The aim is to determine the strain along [0001] under uniaxial stress at which the transverse strain of Ti2AlC (P6_3/mmc) reaches −0.31 % to within 0.03 %. The question is addressed through calculations with r2SCAN in VASP. Runs were possible at -2, -1, +1 and +2 % only, and the discussion below is confined to these settings.

The search begins at −1 %, where the result is 0.17 %. At +1 %, the calculation gives −0.16 %. This setting was selected because the preceding value was too high and because a crystal that is stretched in one direction usually shrinks across it.

The straight line defined by the last two results crosses the target at roughly +1.9 %. The run at +2 %, the nearest setting, gives −0.30 %. As this value is within the tolerance of the target, the search is concluded, having required three runs in total.